**Matching a density of states near the Fermi level within crystals that contain tungsten**

Target: a density of states near the Fermi level of 0.41 states/eV per atom ± 0.02 states/eV per atom, among 12 crystals that contain tungsten. Each density of states near the Fermi level is calculated individually with WC in GPAW. Structure relaxation was done earlier, with r2SCAN.

The mean atomic mass is available for each candidate beforehand:

| candidate | mean atomic mass (u) |
|---|---|
| TaNbWC3 (P3m1) | 82.29 |
| HfNbWC3 (P3m1) | 81.88 |
| NbAl6W2 (C222) | 69.16 |
| NbWSi2C4 (P3m1) | 47.62 |
| TiAlWC (P-6m2) | 67.67 |
| Ta2WMoC4 (Pmm2) | 86.22 |
| TiAl6W (C2/m) | 49.20 |
| Ta2WB6 (R-3m) | 67.84 |
| CoPtW2 (Pmm2) | 155.42 |
| WMoP3N (Cm) | 64.45 |
| AlW2C (P6_3/mmc) | 101.67 |
| PtW2Si3 (Cm) | 107.84 |

The choice of candidate follows a trend seen in earlier results for crystals that contain tungsten: a higher mean atomic mass mostly comes with a higher density of states near the Fermi level.

1. The first candidate is Ta2WB6, with a density of states near the Fermi level of 0.36 states/eV per atom.
2. Since the value is too low, we choose HfNbWC3, whose mean atomic mass is higher at 81.88 u. The result is 0.35 states/eV per atom.
3. Contrary to the rule of thumb, HfNbWC3 moved the result away from the target. The mean atomic mass alone does not decide. Since the value is too low, we choose Ta2WMoC4, whose mean atomic mass is higher at 86.22 u. The result is 0.54 states/eV per atom.
4. Too high. The next candidate, TaNbWC3, has a lower mean atomic mass of 82.29 u and gives 0.41 states/eV per atom.

It is the crystal that was looked for, found after four runs.